# Finding a crystal with the wanted maximum gap near the Fermi level among point defects in crystals that contain tin

This page follows a search among 15 point defects in crystals that contain tin for a maximum gap near the Fermi level of 1.05 eV, within 0.07 eV. Each candidate gets its own PBEsol calculation in VASP 6.6.1.

The table below lists the distance to the site's neighbours of each candidate from earlier calculations.

| candidate | crystal structure | defect | mean distance to neighbours (Å) |
|---|---|---|---|
| Zn2SiSnO6 | P2_1/c | Ga-doped, cell of 40 atoms | 1.9579 |
| Si5SnC6 | R3 | 20% In | 2.1572 |
| Ba2TiSnO6 | Amm2 | Bi-doped, cell of 40 atoms | 2.1727 |
| TiSn3S8 | R-3m | Br-doped, cell of 24 atoms | 2.8393 |
| ZnCdSn2O6 | R3 | Ta-doped, cell of 40 atoms | 2.0118 |
| Si5GeSn2 | P-42m | In-doped, cell of 32 atoms | 2.5713 |
| SnO2 | P4_2/mnm | Cl-doped, cell of 24 atoms | 2.4723 |
| ZnSnO3 | C2/m | 8.33% N | 2.0410 |
| K2SnAs2S6 | P-3 | 16.7% Cl | 2.8240 |
| Cu2ZnSnS4 | I-4 | Na-doped, cell of 32 atoms | 2.5725 |
| SiGe2SnO8 | C2 | Ga-doped, cell of 24 atoms | 1.8379 |
| Mg3ZnSn2O8 | R-3m | Sb-doped, cell of 28 atoms | 1.9890 |
| Ge2SnTe2Se | P3m1 | I-doped, cell of 24 atoms | 3.0422 |
| Ge3Sn3N8 | R3 | S-doped, cell of 28 atoms | 2.3853 |
| Ba3ZrSn2O9 | P4/mmm | K-doped, cell of 30 atoms | 2.9755 |

We choose candidates using a trend from earlier results for point defects in crystals that contain tin: where the distance to the site's neighbours is larger, the maximum gap near the Fermi level is mostly smaller.

The first candidate is In-doped Si5GeSn2, and its maximum gap near the Fermi level comes out as 0.27 eV. We need a higher result, so we take Si5SnC6 with 20% In, with a smaller distance to the site's neighbours of 2.1572 Å. The calculation gives 1.98 eV. Fitting a straight line to the last two results gives about 2.3824 Å for the distance to the site's neighbours. The closest candidate left is S-doped Ge3Sn3N8 (2.3853 Å), which yields 0.34 eV. From the last two points, a straight line gave about 2.2865 Å for the distance to the site's neighbours at the target. Bi-doped Ba2TiSnO6, with 2.1727 Å, was nearest among those left and gave 1.02 eV. The search therefore ends with this crystal as the one we are looking for.